At what biaxial strain in the (001) plane does the volume per atom of GaCuSiO4 (Cc) come to 11.06 Å³, within 0.01 Å³? Calculations with r2SCAN+D4 in the unnamed plane-wave code provide the answer. Only a fixed set of settings could be run, namely -1, -0.5, 0, +0.5 and +1 %.

The starting point was 0 %, where the value came out as 11.13 Å³. The last result was too high, and because stretching a crystal usually gives it more volume, the following run used −1 %. It returned 10.98 Å³. A straight line through the last two runs reaches the target at about −0.47 %. The nearest available setting is −0.5 %, and it gave 11.06 Å³. The result meets the target of 11.06 Å³ within the tolerance, which ended the search after three runs.